The aim is to find, among 8 sheets that contain selenium, one whose ionisation energy is 5.03 eV to within 0.04 eV. Each candidate is calculated in turn with LDA, using GPAW. The geometries come from an earlier relaxation with r2SCAN+rVV10. The table below lists the band gap for each candidate, taken from earlier calculations.

| candidate | form | band gap (eV) |
|---|---|---|
| Ge2Sb2Se5 | single layer | 0.52 |
| Ge2TeSe | 2 layers | 0.89 |
| SnSe | single layer | 1.02 |
| Sb4Te3Se3 | 2 layers | 0.23 |
| PtSnSe4 | 3 layers | 0.37 |
| GeSnSeS | 2 layers | 0.87 |
| Ge2Bi2Se5 | 2 layers | 0.42 |
| Sn2TeSe | single layer | 0.94 |

For sheets that contain selenium, earlier calculations suggest that the band gap and the ionisation energy tend to move in opposite directions: a larger band gap mostly means a lower ionisation energy. That guides which candidate to try. The search begins with Ge2Bi2Se5. Its ionisation energy is 5.55 eV. The result is too high, so the next band gap should be larger. Ge2TeSe has 0.89 eV. It gives 4.58 eV. Below the target. Ge2Sb2Se5 has a smaller band gap, 0.52 eV, and gives 5.47 eV. Being too high, this points towards a larger band gap. The candidate GeSnSeS, with a band gap of 0.87 eV, gives 5.05 eV. The calculation for GeSnSeS gives 5.05 eV and meets the target. The search took four runs.